# A search of crystals that contain ruthenium for a specified bulk modulus

We sought, among 16 crystals that contain ruthenium, a crystal with a bulk modulus of 103.7 GPa to within 6.0 GPa. Candidates were calculated one after another with PBEsol using VASP 6.6.1.

For each candidate, the volume per atom is already available from earlier calculations and is given in the table below.

| candidate | volume per atom (Å³) |
|---|---|
| Rh3Ru (Cu3Au type) | 13.45 |
| TiTaAlRu (P4mm) | 15.63 |
| HfNiRuSi2 (I-4m2) | 14.11 |
| TiTaCoRu (Pmmm) | 14.22 |
| Ga2IrRu (Heusler) | 13.51 |
| Ru3OsSi4 (Im-3m) | 12.43 |
| Sc4Al3Ru (Im-3m) | 18.02 |
| Ru2WMo (P4/mmm) | 14.46 |
| Ti2BeRu (P4/mmm) | 13.47 |
| RuSiO4 (I4_1md) | 9.08 |
| FeRu (CsCl type) | 12.38 |
| NiRu3 (Cu3Au type) | 12.68 |
| ZnIrRuSn (P4mm) | 14.87 |
| HfRuSi (Pnma) | 15.48 |
| Ti2Al2RhIrRu2 (I4mm) | 13.77 |
| NiRu3 (P-6m2) | 12.74 |

Earlier results for crystals that contain ruthenium show that those with a larger volume per atom mostly have a lower bulk modulus. This trend was used to guide the choice among the candidates.

The calculation for Ti2BeRu, taken first, gives 178.9 GPa.

As the result exceeds the target, we turned to a crystal with a larger volume per atom, namely TiTaAlRu (15.63 Å³), which yields 160.1 GPa.

Since the result is too high, Sc4Al3Ru, whose volume per atom is larger at 18.02 Å³, was calculated next, giving 100.4 GPa.

The result lies within the tolerance, and this crystal is therefore the one sought.